## Searching crystals of space group Cc for a target band gap

We look for a crystal among 13 crystals of space group Cc with a band gap of 3.519 eV. A result within 0.100 eV counts. Each candidate is calculated on its own with PBE+D3(BJ) in CP2K. The relaxation of the structures was done beforehand, with PBEsol. The table below gives the known mean atomic mass of every candidate.

| candidate | mean atomic mass (u) |
|---|---|
| Ge2SiN4 | 32.77 |
| GaBTeO2 | 48.03 |
| Cu2SnS3 | 57.00 |
| Si3GeC2 | 30.15 |
| Ga3AlAs4 | 66.98 |
| Al2AsP | 39.96 |
| AlGa2N3 | 34.74 |
| Si2GeN4 | 26.40 |
| Al3InAs4 | 61.93 |
| GaAl3As4 | 56.29 |
| Si3Ge3N8 | 29.59 |
| Si5GeN8 | 23.22 |
| GaAuO3 | 62.94 |

The choice was guided by earlier results for crystals of space group Cc. In that group, those with a higher mean atomic mass mostly have a smaller band gap.

We start with Cu2SnS3. The result is 0.000 eV. The result is below the target. The next candidate should have a lower mean atomic mass. We choose Si5GeN8, at 23.22 u. It gives 4.261 eV. Fitting a straight line to the last two results, we expect the target at a mean atomic mass of about 29.10 u. The best match left is Si3Ge3N8, with 29.59 u. This gives 3.498 eV. This is within the tolerance. So this crystal is the one, found after three runs.